### The biaxial strain in the (001) plane that gives ScGeSbTe4 (I-4m2) a chosen density

The task is to find the biaxial strain in the (001) plane that brings the density of ScGeSbTe4 (I-4m2) to 5.748 g/cm³, within 0.020 g/cm³. Each run uses PBE in VASP 6.6.1. Runs are possible at -1.5, -0.75, 0, +0.75 and +1.5 % only.

A first run at +0.75 % returns 5.660 g/cm³.

The current value is too low. It is known that stretching a crystal usually lowers its density. This points the search to -0.75 %, and the run there gives 5.819 g/cm³.

By a linear estimate from the last two runs, the target lies at about -0.08 %. At the nearest setting, 0 %, the result is 5.739 g/cm³.

The value falls within the tolerance of the target, which ends the search.